### Finding a crystal with a given density of states near the Fermi level among crystals of space group P6_3mc that contain sulfur

This search runs through 10 crystals of space group P6_3mc that contain sulfur, one calculation at a time, until one has a density of states near the Fermi level of 0.38 states/eV per atom, within 0.02 states/eV per atom. All calculations use PBE+D3(BJ) in GPAW 26.7.0. We already know the mean atomic mass of all candidates. The table lists it.

\begin{tabular}{lr}
\hline
candidate & mean atomic mass (u) \\
\hline
PtTeS & 118.25 \\
ReSeS & 99.08 \\
PtSeS & 102.04 \\
SnSeS & 76.58 \\
TiSeS & 52.97 \\
NbS2 & 52.34 \\
SnTeS & 92.79 \\
TiS2 & 37.33 \\
ReTeS & 115.29 \\
NbTeS & 84.19 \\
\hline
\end{tabular}

For crystals of space group P6_3mc that contain sulfur, earlier results suggest a useful rule: where the mean atomic mass is higher, the density of states near the Fermi level is mostly higher too. This helps decide which candidate to try. The calculation for TiSeS, the first candidate, gives 0.27 states/eV per atom. Too low, so we move to a higher mean atomic mass. The choice is NbTeS, whose mean atomic mass is 84.19 u, and its result is 1.10 states/eV per atom. To bring the value down toward the target, we take SnSeS, with a lower mean atomic mass of 76.58 u. Its result is 0.38 states/eV per atom. That result lies within the tolerance, which makes this crystal the one being sought. The search ends after three runs.